Share of Al replaced by Ga and the lattice parameter b of Al2InN3 (Cm)

The task is to find the share of Al replaced by Ga that brings the lattice parameter b of Al2InN3 (Cm) to 3.2911 Å. A deviation of up to 0.0040 Å is accepted. We use PBE in VASP 6.6.1. The calculations can be done at 0, 25, 50, 75 and 100 % only.

At 100 %, the first run yields 3.3256 Å. The search started from an extreme setting. That run gave a value that was too high. All remaining settings therefore lie on one side. The next choice was 50 %, which gave 3.2886 Å. The result lies within the tolerance. No further runs are needed. Between the runs, the value should equal 3.2911 Å at about 53.4 %.